### A worked search: electron affinity across films that contain oxygen

We have 11 films that contain oxygen and want one whose electron affinity is 4.742 eV, give or take 0.100 eV. The electron affinity is calculated with GPAW at the r2SCAN level, one crystal at a time.

The table below lists the band gap of each candidate, taken from earlier calculations.

| candidate | crystal structure | film | band gap (eV) |
|---|---|---|---|
| PbHBrO(100) | Pnma | 7.3 Å | 3.3 |
| CuBiSeO(100) | P4/nmm | 3.9 Å | 0.6 |
| MgSiO3(11-20) | R3c | 9.7 Å | 4.4 |
| CdO(001) | rock salt | 11.8 Å | 0.2 |
| MgTiO3(001) | C2/m | 19.1 Å | 3.3 |
| GeSnO4(001) | I4_1/a | 8.0 Å | 1.9 |
| GeSe2O6(010) | P2_1/c | 7.0 Å | 3.8 |
| LuOF(0001) | R-3m | 18.6 Å | 5.1 |
| CaMoO4(001) | I4_1/a | 8.5 Å | 3.7 |
| NaNO2(110) | Imm2 | 14.8 Å | 2.8 |
| NaSbO3(100) | Pnma | 8.2 Å | 1.6 |

For films that contain oxygen, earlier results suggest that the electron affinity is mostly smaller where the band gap is larger. This is our guide in choosing the next candidate.

The search starts with GeSe2O6(010), for which we obtain 3.945 eV. Too low. Following the rule of thumb, we move to a smaller band gap and try NaNO2(110) (2.8 eV), which gives 3.207 eV. The result for NaNO2(110) has moved away from the target, against the rule of thumb, so band gap is not all that counts. We carry on with the search. Since the value is too low, we look for a smaller band gap. CuBiSeO(100) has 0.6 eV, and its result is 3.308 eV. The result is below the target, so the next candidate should have a smaller band gap. We choose CdO(001), with 0.2 eV, and get 4.782 eV. That is close enough to the target of 4.742 eV, so the search ends with this crystal.